For TiTaCN (R3m) we are looking for the pressure that gives a lattice parameter a of 3.0427 Å, with a tolerance of 0.0009 Å. The calculations use LDA in VASP 6.6.1. The settings we can run are 0, 2, 4 and 6 GPa, and those are the only ones available to us.

Starting at 0 GPa, we get 3.0492 Å. Here the physics tells us where to go: pressure usually shortens the lattice parameters. Our value is too high, so we step to 4 GPa and get 3.0373 Å. If we draw a straight line through the last two points, it hits the target near 2.2 GPa. So we run at 2 GPa, the closest available setting, and get 3.0431 Å. The answer is 2 GPa, with 3.0431 Å. That makes three runs altogether.

Every run mentioned so far appears in the table below, earliest first.

| pressure (GPa) | a (Å) |
|---|---|
| 0 | 3.0492 |
| 4 | 3.0373 |
| 2 | 3.0431 |